The task: find the pressure that gives ZnCdTe2 (P3m1) a density of 6.310 g/cm³, within 0.060 g/cm³. We use PBEsol in VASP. The available runs use 0, 1.5, 3 and 6 GPa, and nothing lies in between.

We start at 0 GPa and obtain 5.797 g/cm³. So far the value is too low. We know that pressure raises the density. This points to 3 GPa as the next setting, and it yields 6.148 g/cm³.

The last step goes the right way but not far enough, so we move on to 6 GPa. It gives 6.443 g/cm³. Neither 3 GPa nor 6 GPa reaches the target within the tolerance, although their results lie on either side of 6.310 g/cm³, and no setting exists between them. The search therefore reports 6 GPa, the closer of the two, with 6.443 g/cm³. Connecting the two results by a straight line gives about 4.6 GPa for the target.